## A wanted density among crystals that contain cobalt: search notes

Question: which of the 13 crystals that contain cobalt has a density of 8.167 g/cm³, within 0.300 g/cm³? I calculate the density with PBEsol in Quantum ESPRESSO, one candidate at a time.

The candidates with their known mean atomic mass:

| candidate | mean atomic mass (u) |
|---|---|
| TaMnAlCo (F-43m) | 80.45 |
| MnFeCoNi (Pmmm) | 57.10 |
| Co2RhIr (P3m1) | 103.25 |
| CoPtSeO (R3m) | 87.25 |
| CoSi (Pnma) | 43.51 |
| CoNi2Ru (P-6m2) | 69.35 |
| FeCo3Ni3Pt (P-4m2) | 75.48 |
| CoPtRu2Si8 (R3m) | 56.74 |
| NbCoIrRu (Pmmm) | 111.28 |
| CoCuPt2 (R3m) | 128.16 |
| Fe2CoNi3Pt2 (Pmmm) | 92.11 |
| CoAuSn8 (C222) | 120.56 |
| CoNi2Si6 (Immm) | 38.31 |

Among crystals that contain cobalt, a higher mean atomic mass has mostly gone with a higher density in earlier results, so I let the mean atomic mass guide my choice. I start with TaMnAlCo: 10.545 g/cm³. Too high. I switch to a lower mean atomic mass, choosing MnFeCoNi at 57.10 u: 9.138 g/cm³. Linear estimate: a mean atomic mass of about 40.99 u. Among the remaining crystals CoSi comes closest at 43.51 u. It gives 6.420 g/cm³. Taking the last two results as a straight line, the target lies at a mean atomic mass near 52.24 u, so I calculate CoPtRu2Si8 (56.74 u) next: 6.542 g/cm³. Stopping the search. The rule I followed, together with the results so far, points to a mean atomic mass between 56.74 u and 57.10 u for the crystal I am after. I have no untried candidate in that window. Of everything I computed, MnFeCoNi came closest, at 9.138 g/cm³.